## Search over share of Ru replaced by Co for the target volume per atom of AlRu (CsCl type)

This search looks for the share of Ru replaced by Co at which the volume per atom of AlRu (CsCl type) comes to 13.865 Å³, within 0.100 Å³, using RPBE in GPAW. The search is limited to the settings 0, 25, 50, 75 and 100 %.

A first run at 100 % returns 11.926 Å³. An extreme setting gives the first value, and that value is too low. The search therefore continues on the one remaining side with 75 %, which returns 12.472 Å³.

The last two runs, joined by a straight line, point to roughly 11 %. At 0 %, the nearest available setting, the result is 13.840 Å³. The target of 13.865 Å³ is met within the tolerance, so no further run is needed.

The runs described above appear below in the order in which they were carried out.

```
share replaced (%)  volume per atom (Å³)
100                               11.926
75                                12.472
0                                 13.840
```